We want to find the strain along [100] under uniaxial stress at which TiTaCo6 (P4/mmm) has a volume per atom of 11.66 Å³, give or take 0.01 Å³. To find it, we run PET-OMat-S in UPET 0.3.1. We can only run the calculation at a fixed set of settings, namely -2, -1, 0, +1 and +2 %.

So first we try -1 %. That gives 11.69 Å³. The value so far is too high. We know that stretching a crystal usually gives it more volume, so the next setting should lie on the side that corrects this. That points to -2 %, which gives 11.66 Å³. That is within the tolerance, so the search ends here, after two runs.